## Finding the biaxial strain in the (0001) plane at which Ti4C3N (R-3m) reaches a target density

Using AM05 in VASP, I look for the biaxial strain in the (0001) plane at which Ti4C3N (R-3m) reaches a density of 5.063 g/cm³, within 0.010 g/cm³. I can run calculations only at the following settings: -0.75, 0, +0.75 and +1.5 %.

I start at 0 % and obtain 5.156 g/cm³. The value so far is too high. Since stretching a crystal usually lowers its density, I moved to +0.75 %, which gives 5.099 g/cm³. A straight line through the last two runs reaches the target at about +1.22 %. The nearest available setting is +1.5 %, which gives 5.043 g/cm³. Outcome: no suitable setting. +0.75 % and +1.5 % are neighbouring settings whose results enclose 5.063 g/cm³, but each misses the tolerance. Best of the two is +1.5 % (5.043 g/cm³). By linear interpolation the target would be met at about +1.23 %.